Determination of the share of Bi replaced by Sb at which NiBi (NiAs type) attains a given lattice parameter a

Calculations with SevenNet-l3i5 in SevenNet 0.13.0 are used to determine the share of Bi replaced by Sb at which the lattice parameter a of NiBi (NiAs type) equals 4.051 Å, within 0.010 Å. Calculations can be carried out at the following settings only: 0, 16.7, 50, 83.3 and 100 %.

A first run is made at 100 %, and a value of 3.972 Å is obtained. The value from the first run, made at a limiting setting, is too low. The search is thus confined to one side, and 83.3 % is tried next, giving 4.003 Å. A straight line through the last two runs reaches the target at about 57 %. The nearest available setting is 50 %, which gives 4.047 Å. This is within the tolerance, and the search is ended.